Using PET-MAD-S 1.6 in UPET 0.3.1, runs at several settings of biaxial strain in the (110) plane are made until the density of W (bcc) lies within 0.030 g/cm³ of 18.988 g/cm³. Only the following settings are available: -0.75, 0, +0.75 and +1.5 %.

Starting at -0.75 %, the result is 19.337 g/cm³. Here the value is too high. It is known that stretching a crystal usually lowers its density, so +0.75 % is chosen next. The run gives 18.979 g/cm³. That result is close enough to the target of 18.988 g/cm³, and the search stops after two runs. Between the runs, an interpolation gives about +0.712 % for exactly 18.988 g/cm³.